Using HSE06@PBE in GPAW 26.7.0, I calculate the electron affinity of 14 films with (110) faces one at a time until one reaches 0.763 eV within 0.090 eV. The geometries come from a prior relaxation carried out with r2SCAN. For each candidate, the band gap from earlier calculations is:

```
candidate       crystal structure              film  band gap (eV)
ZnS(110)              zinc blende            15.4 Å          3.477
SiC(110)              zinc blende  15.4 Å, H-capped          2.608
Li2S(110)            antifluorite            16.1 Å          4.474
AlN(110)              zinc blende             6.2 Å          3.782
NaNO2(110)                   Imm2             9.1 Å          4.473
CaBrCl(110)                  P2/m            14.2 Å          5.892
MgGeP2(110)                 I-42d             6.1 Å          1.270
Sr2HfSiO6(110)              Fm-3m             5.5 Å          3.037
SrF2(110)                fluorite            12.2 Å          7.470
BN(110)               zinc blende            15.3 Å          4.005
PbS(110)                rock salt            12.5 Å          1.695
CdS(110)              zinc blende             6.2 Å          2.633
GaP(110)              zinc blende            11.5 Å          1.795
ZrSiO4(110)              I4_1/amd             9.4 Å          6.318
```

Earlier results for films with (110) faces show that those with a larger band gap mostly have a smaller value of electron affinity. I use this to choose the next candidate. The first candidate is PbS(110), with an electron affinity of 3.229 eV. The result is above the target. Next is ZrSiO4(110), with a larger band gap of 6.318 eV, which gives 2.742 eV. Above the target. A crystal with a larger band gap comes next, SrF2(110) with 7.470 eV, giving 0.791 eV. With this crystal the search is complete after three runs.